For LaGaO3 (R-3c), the biaxial strain in the (0001) plane that brings the mean nearest-neighbour distance to 2.0725 Å within 0.0020 Å was sought through calculations with PBE in VASP 6.6.1. Runs are restricted to the settings -1.2, 0, +1.2 and +2.4 %.

The first run, at +1.2 %, gave 2.1015 Å.

Because stretching a crystal usually moves its atoms apart, a value that is too high indicates on which side the next setting should lie. Accordingly, −1.2 % was tried, with a result of 2.0727 Å.

This meets the target of 2.0725 Å: at −1.2 %, 2.0727 Å is obtained. The search required two runs.